The density of crystals of two elements and the search for a target value

We search 10 crystals of two elements for a density of 3.5 g/cm³, within 0.4 g/cm³, and calculate the density for one candidate at a time with r2SCAN in the unnamed plane-wave code. For every candidate, the mean atomic mass is already known. The table shows these values.

```
candidate       mean atomic mass (u)
NbV3 (P4/mmm)                  61.43
FeNi (Pmma)                    57.27
BaO2 (I4/mmm)                  56.44
Al3Rh2 (P-3m1)                 57.35
AuPt2 (C2/c)                  195.71
GaS (Pnnm)                     50.89
LiC6 (P6/mmm)                  11.29
Ta2O5 (I4/mmm)                 63.13
Si3Sb4 (Fd-3m)                 81.61
TaMo2 (Fmmm)                  124.28
```

The choice follows a trend from earlier results. In crystals of two elements, the density is mostly higher when the mean atomic mass is higher.

The search opens with TaMo2, which gives 12.6 g/cm³.

To bring the result down, we look for a crystal with a lower mean atomic mass. GaS, at 50.89 u, gives 3.7 g/cm³.

The result falls within the tolerance, so this is the crystal the search is after.